This section concerns the biaxial strain in its plane needed for the ionisation energy of GeSe (single layer) to reach 4.646 eV, within a tolerance of 0.040 eV. I ran LDA calculations in VASP at successive settings. Calculations can be carried out only at the following settings: -1.5, 0, +1.5 and +3 %.

The initial calculation at 0 % resulted in 4.421 eV. The result is too low, but one point cannot show the direction of change, so I added a run at +1.5 %. This gave 4.668 eV. This is close enough to 4.646 eV to fall within the tolerance, so no further runs were needed.